## The biaxial strain in the (001) plane at which HfO2 (Pnma) attains a given minimum direct gap

The question is at which biaxial strain in the (001) plane the minimum direct gap of HfO2 (Pnma) reaches 5.095 eV, within 0.007 eV. Calculations with RS-DDH in VASP answer it. All structures used here had previously been relaxed with r2SCAN. Calculations are available only at -2.4, -1.2, 0, +1.2 and +2.4 %.

The search starts at −2.4 %, which gives 5.080 eV. The value from the first run, made at an extreme setting, lies below the target. With the search thus confined to one side, 0 % follows and gives 5.151 eV.

Since the target falls between the results at −2.4 % and 0 %, the next run is at −1.2 %, which gives 5.116 eV. The search ends without a match. The settings −2.4 % and −1.2 % are neighbours whose results bracket the target of 5.095 eV, though both miss the tolerance. The closest result is that of −2.4 %, at 5.080 eV, and a linear estimate puts the target at about −1.9 %.

The runs described above are listed below in the order in which they were made.

| strain (%) | minimum direct gap (eV) |
|---|---|
| −2.4 | 5.080 |
| 0 | 5.151 |
| −1.2 | 5.116 |